Calculations at the PBE level in VASP are used here to find at which biaxial strain in the (0001) plane the mean nearest-neighbour distance of ZrMoN2 (P-3m1) equals 2.229 Å, within 0.002 Å. The available settings are -4.5, -3, -1.5 and 0 %, and runs at settings in between are not possible.

The first run, at -1.5 %, gives 2.215 Å. The value so far is too low. Because stretching a crystal usually moves its atoms apart, the next run uses 0 %, which gives 2.229 Å. This lies within the tolerance, so the search ends here.